Which of 10 films that contain magnesium has a surface energy of 0.75 J/m², within 0.09 J/m²? The candidates were calculated one at a time with MACE-MPA-0+D3(BJ) in MACE 0.3.16 to answer this.

The table below lists the mean nearest-neighbour distance of each candidate, as known from earlier calculations.

```
candidate       crystal structure    film  mean nearest-neighbour distance (Å)
MgZnSeS(11-20)               P3m1   8.1 Å                               2.3699
MgCdTe2(11-20)               P3m1   4.6 Å                               2.7517
MgSe(110)               rock salt   9.7 Å                               2.6409
Mg4ZnO5(100)                 C2/m  17.2 Å                               2.0370
Mg5CdO6(100)                 C2/m   4.6 Å                               2.0773
MgTaNbO6(100)              P4_2nm   4.8 Å                               1.8971
MgZnO2(10-10)                R-3m   4.4 Å                               1.9222
Mg2Zn3O5(100)                C2/m   3.4 Å                               2.0023
MgHgO2(11-20)                P3m1  10.1 Å                               2.0114
MgS(10-10)                 P6_3mc   7.0 Å                               2.3883
```

Earlier results for films that contain magnesium show that those with a larger mean nearest-neighbour distance mostly have a lower surface energy, and this guided the choice of candidates. The search begins with MgZnO2(10-10), which gives a surface energy of 2.30 J/m². Since the result lies above the target, the next candidate has a larger mean nearest-neighbour distance. It is MgS(10-10), at 2.3883 Å, and it gives 0.78 J/m². This is the crystal that was sought, and the search ends here.